Finding the biaxial strain in the (100) plane that gives Fe2CoNi (P2/m) the right volume per atom

Calculations with PBE in VASP 6.6.1 are used to track down the biaxial strain in the (100) plane at which the volume per atom of Fe2CoNi (P2/m) comes to 11.66 Å³, allowing a margin of 0.02 Å³. Runs are available at 0, +0.8, +1.6 and +2.4 % and at no other settings.

The search begins at 0 %, where the result is 11.40 Å³. So far the result is too low. Physics offers a guide here: stretching a crystal usually gives it more volume. Following that hint, the next run uses +1.6 % and yields 11.67 Å³. The result sits close enough to the target to count as a hit, and the search finishes after two runs. An interpolation between the runs puts the point of exactly 11.66 Å³ at roughly +1.541 %.